## Screening crystals that contain aluminium for a target band gap

Among 14 crystals that contain aluminium, one with a band gap of 2.20 eV, within 0.20 eV, is sought. Candidates are calculated one at a time with HSE06 in VASP 6.6.1. The crystal structures were relaxed beforehand with PBEsol.

Already known for all candidates is the mean atomic mass:

| candidate | structure | mean atomic mass (u) |
|---|---|---|
| Al6As5P | P3m1 | 47 |
| YScAl2N4 | Pmm2 | 30 |
| Al2CuAgTe4 | I-4 | 92 |
| ScAl2InN4 | P3m1 | 34 |
| ScAl2InO6 | P-3m1 | 31 |
| NbCr2AlTe6 | R3 | 99 |
| AlAgTeSe | I2_12_12_1 | 85 |
| CaLaTiAlO6 | F-43m | 35 |
| Al3BiO6 | R3 | 39 |
| Al4SbAs3 | P-43m | 57 |
| Al3Ga3Sb2As2P2 | Pc | 62 |
| AlAs | Pa-3 | 51 |
| Zn2Al3InO8 | R-3m | 32 |
| AlGaO3 | Pm | 29 |

For crystals that contain aluminium, earlier results link a higher mean atomic mass mostly to a smaller band gap. The search uses this to choose candidates.

AlGaO3 comes first and gives 4.65 eV. To bring the value down, Al3Ga3Sb2As2P2 with a higher mean atomic mass (62 u) is calculated next: 0.86 eV. A straight line through the last two points calls for a mean atomic mass of about 50 u. AlAs, whose mean atomic mass is 51 u, comes nearest and gives 0.99 eV. This is too low, so a crystal with a lower mean atomic mass comes next: Zn2Al3InO8, with 32 u. It gives 4.55 eV. A straight line through the last two results puts the target at a mean atomic mass of about 45 u. Of those left, Al6As5P comes nearest (47 u) and gives 2.08 eV. The result is within the tolerance, and this crystal is the one sought.